For CaZn2P2 (P-3m1), the biaxial strain in the (10-10) plane is varied until the density reaches 3.98 g/cm³ within 0.02 g/cm³, with each run calculated by PBEsol in GPAW 26.7.0. The choice is limited to -3, -1.5, 0, +1.5 and +3 %, because runs were possible only at these settings.

We start at 0 %, which gives 4.17 g/cm³. Up to this point the value was too high. It is known that stretching a crystal usually lowers its density, so the search moved to +1.5 % and obtained 4.08 g/cm³. From a straight line through the last two runs, the target should be reached near +3.2 %. The run at +3 %, the nearest available setting, gives 3.99 g/cm³. This meets the target within the tolerance, which ended the search.

The following table gives every run from this section in the order of calculation.

```
strain (%)  density (g/cm³)
0                      4.17
1.5                    4.08
3                      3.99
```